At what strain along [010] under uniaxial stress does the mean nearest-neighbour distance of HfO2 (Pca2_1) reach 2.0455 Å, within 0.0010 Å? We answer this with PBEsol calculations in VASP 6.6.1. We can carry out calculations at -1.6, -0.8, 0, +0.8 and +1.6 %, and at no other settings.

The first run, at 0 %, gives 2.0540 Å. So far the result is too high, and stretching a crystal usually moves its atoms apart. That points to -0.8 %, which gives 2.0494 Å. From the last two runs, a linear estimate gives roughly -1.48 %. The run at -1.6 %, the closest available, yields 2.0450 Å. Close enough to 2.0455 Å, so the search is complete.

The table below summarises each run in turn, in the order carried out.

| strain (%) | mean nearest-neighbour distance (Å) |
|---|---|
| 0 | 2.0540 |
| -0.8 | 2.0494 |
| -1.6 | 2.0450 |